### Matching a set band gap within crystals of three elements

The aim is to find, among 14 crystals of three elements, one with a band gap of 9.2 eV, within 0.3 eV. Candidates are calculated one by one with GLLB-SC in GPAW 26.7.0. Structure relaxation was done separately, with PBEsol, before these calculations.

The mean atomic mass of each candidate is already known and is listed below.

| candidate | structure | mean atomic mass (u) |
|---|---|---|
| ZrSiO4 | F-43m | 30.55 |
| HfSiO4 | I4_1md | 45.10 |
| Ge3SnTe4 | Cm | 105.88 |
| ZnSO4 | F-43m | 26.91 |
| Tl2SnSe3 | P-1 | 127.40 |
| BaCa2As2 | Cmc2_1 | 73.47 |
| SnSiO4 | Pmn2_1 | 35.13 |
| Li2Si2O5 | Ccc2 | 16.67 |
| SrBrF | P6_3/mmc | 62.17 |
| Sr3CaF8 | Pm-3m | 37.91 |
| Zn3CdSe4 | P-43m | 78.05 |
| MgZnSe2 | P6_3mc | 61.91 |
| WSnO5 | Pm | 54.65 |
| RbYO2 | R-3m | 51.59 |

Earlier results for crystals of three elements show that those with a higher mean atomic mass mostly have a smaller band gap. This guides the choice. The search starts with HfSiO4, which gives 6.4 eV. To bring the value up, ZnSO4 is taken next, with a lower mean atomic mass of 26.91 u. It gives 8.0 eV. Too low. The next choice is Li2Si2O5, whose mean atomic mass is lower at 16.67 u. It yields 9.2 eV. This is the crystal sought, and the search ends.